The task is to find, among 9 crystals of space group Cmcm, one whose Debye temperature is 404 K to within 20 K. Each candidate is calculated in turn with PET-OMat-S in UPET 0.3.1. We already know the mean atomic mass of all candidates:

\begin{tabular}{lr}
\hline
candidate & mean atomic mass (u) \\
\hline
Zr3VN & 67.72 \\
K2PdAs2 & 66.89 \\
K4Sb3 & 74.52 \\
K4Bi3 & 111.90 \\
LaSi6 & 43.92 \\
NaPdSi2 & 46.40 \\
K4As3 & 54.45 \\
Li2Al & 13.62 \\
Si3C & 24.07 \\
\hline
\end{tabular}

Among crystals of space group Cmcm, a higher mean atomic mass mostly goes with a lower Debye temperature, according to earlier results. This helps us choose the next candidate.

A calculation for K4As3 comes first and yields 201 K. We are below the target, so we move to Si3C, with a lower mean atomic mass of 24.07 u. Its result is 727 K. From a straight line through the last two results we estimate a mean atomic mass of 42.73 u. The nearest candidate left is LaSi6, with 43.92 u, giving 404 K. That matches the target of 404 K, and the search is complete.